Finding a crystal with a chosen band gap among crystals of space group R3m

This search looks among 10 crystals of space group R3m for one whose band gap is 1.941 eV within 0.100 eV, calculating candidates one by one with GLLB-SC in GPAW 26.7.0. All structures had previously been relaxed with PBEsol, a different method from the one used for the properties.

Each candidate's mean atomic mass, already known, appears in the table below.

```json
[
  {"candidate": "AlBAs2", "mean atomic mass (u)": 47},
  {"candidate": "MgHgS2", "mean atomic mass (u)": 72},
  {"candidate": "MgCdS2", "mean atomic mass (u)": 50},
  {"candidate": "HgZnTe2", "mean atomic mass (u)": 130},
  {"candidate": "LiGaS2", "mean atomic mass (u)": 35},
  {"candidate": "SnPbTeS", "mean atomic mass (u)": 121},
  {"candidate": "In2BrN", "mean atomic mass (u)": 81},
  {"candidate": "MgCdSe2", "mean atomic mass (u)": 74},
  {"candidate": "MgZnS2", "mean atomic mass (u)": 38},
  {"candidate": "ZnCdTeSe", "mean atomic mass (u)": 96}
]
```

Since earlier results for crystals of space group R3m show a higher mean atomic mass mostly accompanying a smaller band gap, the search among them relied on this tendency.

For the first candidate, AlBAs2, the calculation gives 0.900 eV.

The result is below the target, so LiGaS2, with a lower mean atomic mass of 35 u, is calculated next and gives 1.984 eV.

Since this result lies within the tolerance, the crystal is the one sought, and no further candidates were needed.